# Dependence of the mean nearest-neighbour distance of VInC2 (R3m) on the biaxial strain in the (11-20) plane

At what biaxial strain in the (11-20) plane does the mean nearest-neighbour distance of VInC2 (R3m) come to 1.954 Å, within 0.001 Å? To find out, calculations were run with PET-OMAD-S in UPET 0.3.1. Calculations are available only at the settings 0, +1.5, +3 and +4.5 %.

The first run, at 0 %, gives 1.940 Å. At this stage the value was too low. It is known that stretching a crystal usually moves its atoms apart. The search therefore turned to +1.5 %, and the result was 1.947 Å. A straight line fitted to the previous two runs crosses the target at about +3.0 %. The next calculation uses the closest available setting, +3 %, and yields 1.954 Å. This meets the target of 1.954 Å within the tolerance, and the search concludes after three runs.